At what strain along [110] under uniaxial stress is the density of Si4GeC5 (I-4m2) 3.87 g/cm³, to within 0.01 g/cm³? We find out with PET-OMat-S+D3(BJ) calculations in UPET 0.3.1. Runs are possible only at -2.4, -1.2, 0, +1.2 and +2.4 %.

Starting at -2.4 %, the calculation returns 3.89 g/cm³. The value so far is too high. Since stretching a crystal usually lowers its density, the next run uses 0 %. It gives 3.85 g/cm³. The last two runs, joined by a straight line, point to about -1.2 %. The next run, at -1.2 %, the nearest available setting, gives 3.87 g/cm³. With this result inside the tolerance, the search ends. It takes three runs in all.